We want to find the share of Pb replaced by Ge at which Mg2Pb (antifluorite) has a transverse speed of sound of 2.161 km/s, give or take 0.060 km/s. The runs use PET-OMAD-S in UPET. We can run the calculation at 0, 25, 50, 75 and 100 %, and at no other setting.

We start at 25 % and obtain 2.339 km/s. This is too high, and one run does not tell us which way to go, so a second run is made at 0 %. It gives 2.176 km/s. Since this is within the tolerance, we stop here.